Screening crystals of three elements by transverse speed of sound

Using LAMMPS with rigid-ion Morse, we calculate the transverse speed of sound of 11 crystals of three elements, one at a time, looking for a value of 4.5 km/s within 0.1 km/s.

The following table gives the volume per atom for each candidate, as found in earlier calculations.

```
candidate,structure,volume per atom (Å³)
MgZn2O3,P3m1,11.8
Mg3ZnO4,R-3m,9.4
CaZn3O4,R-3m,10.1
Mg3SiO5,P4/nmm,10.7
SrZrO3,Pnma,14.0
Mg4Zn3O7,C2/m,9.3
MgTiO3,C2/c,12.0
MnSnO3,R3c,11.8
Mg4Zn3O7,Cm,9.3
MgSnO3,R-3,11.5
ZrGeO4,P4/nbm,10.4
```

In earlier results for crystals of three elements, crystals with a larger volume per atom have usually had a lower transverse speed of sound. The search makes use of this trend. We start with MnSnO3. Its transverse speed of sound is calculated to be 3.8 km/s. To bring the value up, we pick a crystal with a smaller volume per atom: CaZn3O4, at 10.1 Å³. This gives 3.8 km/s. The value lies below the target, and the next choice is therefore Mg4Zn3O7 (C2/m), with a smaller volume per atom of 9.3 Å³. Its result is 4.5 km/s. As this falls within the tolerance, the search ends with this crystal, after three runs in total.